At what pressure does the lattice parameter b of H2C7S6 (P-1) come to 6.178 Å, within 0.020 Å? This is answered by calculations with rVV10, carried out in the unnamed plane-wave code. The data set contains runs for 0, 2, 4 and 6 GPa, and for no other settings.

The first run, at 0 GPa, gives 6.340 Å. The value so far is too high. Since pressure usually shortens the lattice parameters, the next run uses 2 GPa, which gives 6.170 Å. Since this falls within the tolerance, the search is complete. If one interpolates between the runs, a value of exactly 6.178 Å corresponds to about 1.91 GPa.